## Determination of the strain along [100] under uniaxial stress at which ScGa2InN4 (P-42m) attains a specified transverse strain

The strain along [100] under uniaxial stress at which the transverse strain of ScGa2InN4 (P-42m) reaches 0.767 %, within 0.080 %, is sought. It is determined by calculations with PBEsol in VASP 6.6.1. The available settings are restricted to -2, -1, +1 and +2 %.

The search is begun at +2 %, where −0.763 % is found. Because a crystal that is stretched in one direction usually shrinks across it, a value that is too low indicates on which side the search should continue. Accordingly, +1 % is tried next, and −0.386 % is obtained. The last two runs, joined by a straight line, put the target at roughly −2.1 %. The run is made at −2 %, the nearest available setting, and gives 0.790 %. With this result inside the tolerance, the search is complete after three runs.

The following table lists every run mentioned in the preceding text, in the sequence in which the runs were made.

```
strain (%)  transverse strain (%)
2                          −0.763
1                          −0.386
−2                          0.790
```